Which of 13 crystals of space group P6/mmm has a density of states near the Fermi level of 0.52 states/eV per atom, within 0.02 states/eV per atom? The density of states near the Fermi level is calculated with PBE in SIESTA 5.4.2, one candidate at a time.

Earlier calculations give the volume per atom of each candidate:

```
candidate  volume per atom (Å³)
TaB2                      9.232
Ta                       18.674
WSi2                     14.205
ZrB2                     10.288
SrGa2                    26.494
LaCu3Sn2                 20.583
ScC2                      8.499
LaAg3Si2                 20.299
CaPt5                    18.507
Ti                       17.205
AgPb2                    28.151
ScP2                     16.874
SrPt5                    19.079
```

Earlier results for crystals of space group P6/mmm show that those with a larger volume per atom mostly have a higher density of states near the Fermi level. This guides the choice.

The first candidate is LaAg3Si2, with a density of states near the Fermi level of 0.48 states/eV per atom. Below the target, so a larger volume per atom is needed: LaCu3Sn2, at 20.583 Å³, gives 0.49 states/eV per atom. Too low. Next is SrGa2, whose volume per atom is larger (26.494 Å³). Result: 0.46 states/eV per atom. SrGa2 contradicts the rule of thumb, moving away from the target. The volume per atom is not all that counts, and the search goes on. Since the result is below the target, a crystal with a larger volume per atom is chosen next. This is AgPb2, whose volume per atom is 28.151 Å³, and its result is 0.52 states/eV per atom. This crystal is therefore the answer, found after four runs.